**Share of C replaced by Si and the density of CN (Pnnm)**

The aim is to find the share of C replaced by Si at which the density of CN (Pnnm) reaches 3.451 g/cm³, within 0.030 g/cm³. Calculations with PET-MAD-S 1.6 in UPET 0.3.1 are used to answer this. Runs can be carried out at 0, 25, 50, 75 and 100 %, and at no other settings.

A first calculation is made at 0 % and gives 3.498 g/cm³. Because the opening run at the extreme end of the range already produced a value above the target, the search could move in one direction only. At 25 % the result was 3.363 g/cm³. The target 3.451 g/cm³ falls between the results for 0 % and 25 %, which are adjacent settings. Both miss the tolerance. Closest: 0 %, at 3.498 g/cm³. A straight line between the two results crosses the target near 9 %.